**Determination of the biaxial strain in the (001) plane required for a target strain normal to the plane in Sc2ZnO4 (spinel)**

Calculations at the PBEsol level with the unnamed plane-wave code were used to find the biaxial strain in the (001) plane for which the strain normal to the plane of Sc2ZnO4 (spinel) equals 1.576 % to within 0.200 %. No runs are possible at settings other than -2, -1, +1 and +2 %.

A first run at -1 % gave 1.011 %. The value obtained so far was too low. Since a crystal that is stretched in a plane usually gets thinner across it, the search moved to -2 %, which gave 2.005 %. The target of 1.576 % falls between the results obtained with -2 % and -1 %, which are neighbouring settings, yet neither result lies within the tolerance. The nearer value, 2.005 %, corresponds to -2 %. An estimate of approximately -1.6 % is obtained by linear interpolation.